At what biaxial strain in the (10-10) plane does the in-plane stress of MgO (wurtzite) reach 1.6 GPa, to within 0.3 GPa? We answer this with calculations using PET-OMAD-S in UPET. Calculations can only be run at the following settings: -2, -1, +1 and +2 %.

The first calculation is made at +2 % and gives 2.9 GPa.

At this stage the value is too high. We know that more stretching needs more tensile stress, so we move to +1 % and obtain 1.4 GPa.

This result is close enough to the target, so no further runs are needed.

An interpolation between the runs suggests that the value would be exactly 1.6 GPa at roughly +1.13 %.